## Finding the biaxial strain in the (010) plane that gives FeCoNi2 (Cmmm) the Fermi velocity we want

To find the biaxial strain in the (010) plane at which the Fermi velocity of FeCoNi2 (Cmmm) comes to 2.89 ×10⁵ m/s (within 0.01 ×10⁵ m/s), I did a series of PBEsol calculations with VASP. Runs are possible at -0.5, 0, +0.5 and +1 % and at no setting in between.

I started at 0 %, which gave 3.05 ×10⁵ m/s. The value was above the target, so I added a run at -0.5 % to see the direction. That gave 3.12 ×10⁵ m/s. A linear estimate from the last two runs gives about +1.14 %. Running at +1 %, the nearest setting available, gave 2.89 ×10⁵ m/s. That was close enough, so the search ended after three runs.